Here is the question. Which of these 12 crystals with the wurtzite structure has a lattice parameter a of 4.22 Å, within 0.05 Å? We calculate the lattice parameter a one candidate at a time, with SCAN in VASP 6.6.1.

For each candidate, the mean atomic mass is already known. Here it is:

```
candidate  mean atomic mass (u)
SiGe                       50.4
GeSn                       95.7
BP                         20.9
MgO                        20.2
GaP                        50.3
ZnTe                       96.5
BeO                        12.5
CdS                        72.2
ZnO                        40.7
MgSe                       51.6
SiC                        20.0
YSe                        83.9
```

We can lean on earlier results for crystals with the wurtzite structure. In those, the lattice parameter a is mostly larger where the mean atomic mass is higher. So we pick candidates with that in mind.

Take ZnO first. It gives 3.23 Å.

We fell short. So we pick GeSn, which has a higher mean atomic mass of 95.7 u. The result is 4.32 Å.

Too high. We move to YSe, whose mean atomic mass is lower at 83.9 u. That gives 4.24 Å.

This meets 4.22 Å within the tolerance. So the search has found its crystal.